**Screening crystals that contain zinc by shear modulus**

Using MACE with MACE-MPA-0, candidates from 12 crystals that contain zinc are calculated one by one until the shear modulus matches 39.4 GPa within 2.0 GPa. Known from earlier calculations, the mean nearest-neighbour distance of each candidate is given in the following table.

```
candidate    structure  mean nearest-neighbour distance (Å)
ZnAlPSe            R3m                                2.390
Mg2Zn3CdO6          Pm                                2.145
MgZn2Se3          Imm2                                2.508
ThZnIr           P-62m                                2.803
ZnPdRuPb          P4mm                                2.736
MnZn5Te4Se2         Cm                                2.565
Th2ZnN3           Immm                                2.210
ZnNiSe2           R-3m                                2.553
MgZnSe2         P6_3mc                                2.520
YZnPt             I4mm                                2.871
Ca2ZnO3           Immm                                2.265
ZnBe3O4           Amm2                                1.667
```

To pick the next candidate, we use a trend seen in earlier results for crystals that contain zinc: a larger mean nearest-neighbour distance mostly comes with a lower shear modulus.

As a first candidate, ZnNiSe2 gives 32.0 GPa. That is too low, so the next candidate should have a smaller mean nearest-neighbour distance: MgZn2Se3, with 2.508 Å. It gives 22.1 GPa. For MgZn2Se3, the value moved the wrong way. The mean nearest-neighbour distance alone does not decide the outcome, so we keep going. Since the result is too low, we pick a crystal with a smaller mean nearest-neighbour distance, namely Th2ZnN3 (2.210 Å), and get 73.5 GPa. Next, a linear estimate from the last two results gives a mean nearest-neighbour distance of about 2.408 Å, so ZnAlPSe (2.390 Å) is calculated. It gives 32.6 GPa. Taking a straight line through the last two points, the target falls at a mean nearest-neighbour distance of about 2.360 Å. Nearest among the rest is Ca2ZnO3 at 2.265 Å, giving 41.3 GPa. Here the search ends, since this is the crystal we wanted.